The aim is to find, among 9 crystals of space group P6_3/mmc that contain tantalum, a crystal whose shear modulus is 29.44 GPa within 4.00 GPa. Each candidate is calculated in turn with PET-OMat-S in UPET.

Earlier calculations supply the formation energy for all candidates, which are listed here.

```
candidate  formation energy (eV/atom)
TaN                             -1.08
LiZrTa                           0.31
Ta2GaFe3                        -0.27
LiErTa                           0.43
ScTaC2                          -0.57
Ta3Al3C5                        -0.33
LiScTa                           0.37
TaAl2C2                         -0.16
Ti2TaCrC2                       -0.48
```

Within crystals of space group P6_3/mmc that contain tantalum, formation energy and shear modulus mostly move in opposite directions in earlier results, with a higher formation energy giving a lower shear modulus. This guides which candidate comes next. The first calculation, for Ta3Al3C5, gives 127.58 GPa. The result is too high. Next is LiErTa, whose formation energy is higher at 0.43 eV/atom, and it gives 23.14 GPa. A straight line through the last two results puts the target at a formation energy of about 0.38 eV/atom. Of those left, LiScTa comes nearest (0.37 eV/atom), and it gives 28.63 GPa. It is therefore the crystal that was sought, and no further candidates need checking.